## Finding the biaxial strain in the (100) plane that gives GeO2 (rutile) a target basal-plane lattice thermal conductivity at 300 K

The task was to determine at which biaxial strain in the (100) plane GeO2 (rutile) has a basal-plane lattice thermal conductivity at 300 K of 34.30 W/(m K) to within 0.20 W/(m K). I answered it with PBEsol runs in GPAW 26.7.0. Only the settings -0.75, 0, +0.75 and +1.5 % are open to me for calculations.

The first run, at 0 %, gave 35.65 W/(m K).

The value is above the target. To find the direction, I tried −0.75 %, which gave 36.19 W/(m K).

The linear estimate from the two latest runs is +1.88 %. Taking the nearest setting, +1.5 %, I obtained 32.21 W/(m K).

I chose +0.75 %, which lies between 0 % and +1.5 %, because the target falls between their results. It gave 34.18 W/(m K).

The result lies within the tolerance of the target, so no further runs are needed.

By interpolation between the runs, the value would equal 34.30 W/(m K) at about +0.689 %.

The following table gives each run I performed, in the order in which it was done.

```
strain (%)  basal-plane lattice thermal conductivity at 300 K (W/(m K))
0                                                                 35.65
−0.75                                                             36.19
1.5                                                               32.21
0.75                                                              34.18
```